**Selection among crystals that contain oxygen by minimum direct gap**

To identify which of 9 crystals that contain oxygen has a minimum direct gap of 4.208 eV within 0.080 eV, we compute the minimum direct gap of individual candidates sequentially with PBE+D3(BJ) in CP2K 2026.2. All calculations were performed on structures previously relaxed at the LDA level. For every candidate, the mean atomic mass is available beforehand and is summarized in the table.

```
candidate   structure  mean atomic mass (u)
NaGaO2           P3m1                  31.2
SiGeN2O            Cc                  28.9
Cs2CdSe2O6       R-3m                  57.5
K2CdSe2O6        R-3m                  40.4
Na2CdSe2O6       R-3m                  37.5
LaAlO3           R-3c                  42.8
La2AlGaO6         R-3                  47.1
MgZn2O3          C2/m                  33.8
Si3GeO8          C2/m                  23.7
```

Within crystals that contain oxygen, a higher mean atomic mass has mostly been found together with a larger minimum direct gap in previous results, and this observation informs which candidate is examined next. The search starts with SiGeN2O, which gives 4.000 eV. With the result too low, NaGaO2 is selected for its higher mean atomic mass (31.2 u). Its calculated value is 0.264 eV. The result for NaGaO2 moved away from the target, contrary to the rule of thumb, indicating that the mean atomic mass is not the only factor. The search continues. With the result too low, Cs2CdSe2O6 is selected for its higher mean atomic mass (57.5 u). Its calculated value is 4.228 eV. This crystal is therefore the one sought, and the search ends after three runs.